Which of 12 crystals that contain magnesium has a band gap of 2.43 eV, within 0.20 eV? Band gap is calculated for one candidate at a time with TPSS in VASP. Structure relaxation was carried out with PBEsol prior to the calculations reported here.

Mean atomic mass of the candidates, known in advance:

| candidate | mean atomic mass (u) |
|---|---|
| Mg2Cd3O5 (I-4m2) | 46.58 |
| MgSiO3 (C2/m) | 20.08 |
| Sr2MgWO6 (Fm-3m) | 47.94 |
| Sr2MgWO6 (P4/mbm) | 47.94 |
| MgSiN2 (Pna2_1) | 20.10 |
| BaMg2Pb2 (P4/nmm) | 120.07 |
| Mg3Sn2O5 (I4/mmm) | 39.03 |
| Mg5Te4Se (R3m) | 71.09 |
| MgZn3SeS3 (Cm) | 49.45 |
| Mg2ZrGeO6 (Pmm2) | 30.85 |
| MgCdGeSnO6 (R3) | 42.40 |
| CaMgC2O6 (R-3) | 18.44 |

Earlier results for crystals that contain magnesium show that those with a higher mean atomic mass mostly have a smaller band gap. This guides the choice of candidates. The first candidate is Mg3Sn2O5. Its band gap is 1.14 eV. The value is too low. CaMgC2O6, whose mean atomic mass is lower at 18.44 u, is calculated next and gives 5.36 eV. Linear estimate from the last two results: mean atomic mass ≈ 32.74 u. Nearest remaining candidate: Mg2ZrGeO6 (30.85 u), result 2.55 eV. This crystal fits the search, which ends after three runs.